Here is a search problem. Which of these 12 crystals that contain phosphorus has a minimum direct gap of 0.49 eV to within 0.07 eV? We answer it with VASP at the r2SCAN+D3(BJ) level, one candidate after another. Here is the formation energy of each candidate, taken from earlier calculations.

```
candidate  structure  formation energy (eV/atom)
PH2C8OF3         P-1                      −0.415
Ga4PN3         P-6m2                       0.234
Bi4P2Se3       P-3m1                      −0.190
Cu2WP2Cl2       Fmm2                      −0.160
PTeH2C8F3        P-1                      −0.256
AlBPN          P-6m2                      −0.588
Al2PN          P-6m2                       0.052
NaSbP2Se6         C2                      −0.404
GaAlP2            Cm                      −0.612
CsAg2PS4       I-42m                      −0.620
B2PN            Cmm2                      −0.321
AlPS4           I222                      −0.756
```

This trend holds for crystals that contain phosphorus in earlier results: a higher formation energy mostly comes with a smaller minimum direct gap. It helps us decide which candidate to try.

The first candidate is GaAlP2. Its minimum direct gap comes out as 2.12 eV.

Since the result exceeds the target, the next candidate has a higher formation energy. This is Al2PN (0.052 eV/atom), which gives 1.66 eV.

Too high a result points to a higher formation energy, and Ga4PN3, at 0.234 eV/atom, is calculated next, yielding 0.52 eV.

This crystal meets the target, and we have found it after three runs.